Finding the thickness of a film with (11-20) faces that gives Al2PN (P3m1) a chosen ionisation energy

We seek the thickness of a film with (11-20) faces at which Al2PN (P3m1) has an ionisation energy of 5.837 eV, to within 0.040 eV, and determine it with HSE06 calculations in Quantum ESPRESSO 7.5. Before these calculations were made, the structures were relaxed with r2SCAN, a different method. Calculations are available only at the following settings: 3.5, 5.2, 6.9 and 8.6 Å.

At 8.6 Å, the starting point, the result is 5.486 eV. Because the opening run used a setting at the end of the range and fell short, every remaining candidate lies on a single side of it. We take 6.9 Å next and obtain 5.760 eV.

Continuing in the same direction to 5.2 Å, since the last step fell short, we find 5.862 eV. That is within the tolerance, and the search stops here.